Our task is to locate the pressure that brings the change in volume per atom of ScInW2O8 (P-3m1) to -4.934 %, within 0.400 %, by means of r2SCAN calculations in the unnamed code. Only the settings 2, 4, 6 and 8 GPa may be used for runs. Intermediate values are not accessible.

At 4 GPa, the initial run gives -8.271 %. Because the value is too low and its dependence on the setting is not yet known, a second run follows at 2 GPa. It gives -4.860 %. The result is within the tolerance, so the target of -4.934 % is met and no further runs are needed. By interpolation between the runs, a value of precisely -4.934 % would be expected at about 2.04 GPa.